We want the pressure at which the entropy at 298 K of LiNbO3 (R3c) comes to 16.7 J/(K·mol of atoms), give or take 0.1 J/(K·mol of atoms). Calculations with PBEsol in VASP should tell us. Keep in mind that the calculations can only be done at 0, 4, 8 and 16 GPa.

The first run, at 0 GPa, gives 17.5 J/(K·mol of atoms). Run one was already at the end of the range, and the value was too high. That leaves one direction to go, so the next run used 8 GPa. Result: 16.0 J/(K·mol of atoms). From the last two runs, a linear estimate lands at about 4.3 GPa. The closest setting we can use is 4 GPa. Result: 16.7 J/(K·mol of atoms). The search ends here, since this is within the tolerance. Total: three runs.